For Mg2AsBr (R3m), we want to find the pressure at which the mean nearest-neighbour distance comes to 2.4886 Å, within 0.0050 Å. We answer this with calculations using PET-OMat-S in UPET. To answer this, we work with a short list of settings: 0, 2, 4, 6 and 8 GPa. No other settings can be used for the runs.

The first run, at 0 GPa, gives 2.5842 Å. At this point the result is too high. Here a basic fact helps us: pressure usually brings the atoms closer together. Following it, we choose 2 GPa for the next run and obtain 2.5506 Å. A linear estimate from the last two runs puts the target at about 5.7 GPa. The nearest setting we can use is 6 GPa, which gives 2.5060 Å. If we draw a straight line through the last two results, it meets the target at roughly 7.6 GPa. We take the closest available setting, 8 GPa, and get 2.4910 Å. This is close enough to the target of 2.4886 Å, so the search ends after four runs.